The question to be answered is at which share of In replaced by Ga the mean nearest-neighbour distance of In4Sb3P (Cm) reaches 2.534 Å, within 0.010 Å. It is answered by calculations with MACE-MPA-0 in MACE. The settings at which a calculation may be performed are restricted to 0, 25, 50, 75 and 100 %.

The search is begun at 0 %, where 2.718 Å is found.

At the first setting, which lies at one end of those available, the value is too high. It follows that the next candidate is 50 %. This run gives 2.603 Å.

Drawing a straight line through the two most recent results places the target at about 80 %. The calculation is carried out at 75 %, the setting closest to this, giving 2.563 Å.

A straight line through the last two runs reaches the target at about 93 %. The nearest available setting is 100 %, which gives 2.527 Å.

The required value, 2.534 Å, is reproduced within the tolerance, and the search is concluded.